The aim is to find the strain along [100] under uniaxial stress at which MgZnCu (Imma) has a density of 5.94 g/cm³, within 0.01 g/cm³. Each run is an LDA calculation in Quantum ESPRESSO. No settings other than 0, +1.2, +2.4 and +3.6 % can be run.

Run 1, at 0 %: 6.05 g/cm³.
The current value is too high. Since stretching a crystal usually lowers its density, the next run uses +1.2 %, which gives 6.00 g/cm³.
A straight line through the last two runs reaches the target at about +2.6 %. The nearest available setting is +2.4 %, which gives 5.97 g/cm³.
The last two results, joined by a straight line, reach the target at about +3.6 %. At +3.6 %, the nearest available setting, the result is 5.94 g/cm³.
This is within the tolerance, and the search ends after four runs.